This search determines the share of Sc replaced by Ga that brings the volume per atom of ScN (zinc blende) to 13.52 Å³, within 0.10 Å³. Calculations use LDA and are performed in Quantum ESPRESSO 7.5. Runs are available only at the following settings: 0, 25, 62.5, 75 and 100 %.

Run 1, at 75 %: 11.76 Å³. Result too low. To establish the direction, the next run is at 100 %: 11.10 Å³. Assuming a linear dependence between the last two runs gives 8 %. The closest setting available, 0 %, yields 13.82 Å³.

Since the results at 0 % and 75 % bracket the target, 62.5 % is chosen next. Result: 12.11 Å³. A setting between 0 % and 62.5 % is required, so the next run is at 25 %. The value obtained is 13.14 Å³. Since the target of 13.52 Å³ lies between the results for the adjacent settings 0 % and 25 %, and neither is within the tolerance, the search stops here. Best result: 0 %, with 13.82 Å³. The straight line joining both results crosses the target at roughly 11 %.